### Screening of crystals that contain indium for a specified minimum direct gap

To find which of 11 crystals that contain indium reaches a minimum direct gap of 2.36 eV to within 0.20 eV, candidates were calculated in turn using B3LYP as implemented in VASP 6.6.1. The crystal structures used in these calculations had previously been relaxed with r2SCAN. The candidates are listed below together with their known mean atomic masses.

| candidate | structure | mean atomic mass (u) |
|---|---|---|
| Al5InN6 | P3m1 | 27.8 |
| Y2Sc2AlInN6 | P2/m | 41.1 |
| AlIn2Sb3 | Imm2 | 103.7 |
| ZnInSbTe | R3m | 107.4 |
| ZnInAsTe | R3m | 95.7 |
| KInF4 | I-4m2 | 38.3 |
| Mg3Sc2Al3InO12 | Cm | 26.2 |
| Al2Ga3InN6 | P-4m2 | 38.5 |
| Sc3Al3In2N8 | Cm | 34.8 |
| In2BN3 | P3m1 | 47.1 |
| In3As2P | Imm2 | 87.5 |

For crystals that contain indium, earlier calculations indicate that the minimum direct gap is mostly smaller where the mean atomic mass is higher. The search made use of this.

The search begins with Mg3Sc2Al3InO12, which gives 5.91 eV.

The value being too high, the search turns to In3As2P, which has a higher mean atomic mass (87.5 u). Its calculated value is 0.88 eV.

Too low a value calls for a lower mean atomic mass, so In2BN3, with 47.1 u, follows and gives 1.68 eV.

Since the value falls short of the target, the next candidate is Sc3Al3In2N8, whose mean atomic mass is lower at 34.8 u. Its result is 3.52 eV.

Drawing a straight line through the last two points suggests a mean atomic mass of roughly 42.6 u, and Y2Sc2AlInN6, at 41.1 u, is the closest candidate left. Its value is 2.43 eV.

This crystal is therefore the one that was sought, and the search ended there.